For Al2AsP (R3m), we search for the pressure that gives a mean nearest-neighbour distance of 2.39 Å within 0.01 Å. The calculations use PBE in VASP. The available settings are 0, 2, 4 and 8 GPa, and no others.

The first run, at 0 GPa, gives 2.41 Å. The value so far is too high. Since pressure usually brings the atoms closer together, the next run moves to 2 GPa, which gives 2.39 Å. The result meets the target within the tolerance, and the search stops after two runs.